Finding the strain along [001] under uniaxial stress that gives Ag (fcc) a chosen transverse strain

We want to know the strain along [001] under uniaxial stress at which Ag (fcc) has a transverse strain of 0.61 %, to within 0.08 %. The runs below were done with PBE in Quantum ESPRESSO 7.5. Calculations are available only at the following settings: -2, -1, +1 and +2 %.

Starting at −2 %, we obtain 0.85 %.

The value so far is too high. Since a crystal that is stretched in one direction usually shrinks across it, the next run moves to −1 %, which gives 0.43 %. Neither −2 % nor −1 %, which are adjacent settings, gives a result within the tolerance, although 0.61 % falls between their results. Of the two, −1 % is closer, with 0.43 %. A linear estimate places the crossing at about −1.4 %.